### Locating a crystal with a given minimum direct gap among crystals that contain chromium

Which of 11 crystals that contain chromium has a minimum direct gap of 0.6 eV, to within 0.1 eV? We calculate the minimum direct gap with PBEsol in VASP, one candidate at a time. We already have the mean atomic mass for all candidates. These values are listed here.

| candidate | structure | mean atomic mass (u) |
|---|---|---|
| K3Cr2CuO8 | P-3m1 | 29.5 |
| ZnCr2O4 | I4_1/amd | 33.3 |
| Mg2CrSO8 | Amm2 | 21.7 |
| Cr2MoSi6 | C222 | 40.9 |
| Mg2CrMoO8 | Amm2 | 27.0 |
| Mg2CrSeO8 | Amm2 | 25.6 |
| CrIn2O6 | P-31m | 42.0 |
| MgCrO4 | Cmcm | 23.4 |
| CrPbO4 | P2_1/c | 53.9 |
| K3Cr2AgO8 | P-3m1 | 32.7 |
| MnCrCdO4 | C2/c | 40.5 |

We choose with a rule drawn from earlier results for crystals that contain chromium: a higher mean atomic mass mostly means a smaller minimum direct gap.

We calculate Mg2CrSO8 first and obtain 2.6 eV. To bring the value down, we pick CrIn2O6, whose mean atomic mass of 42.0 u is higher. This yields 0.6 eV. This is the crystal we were looking for, and the search ends here.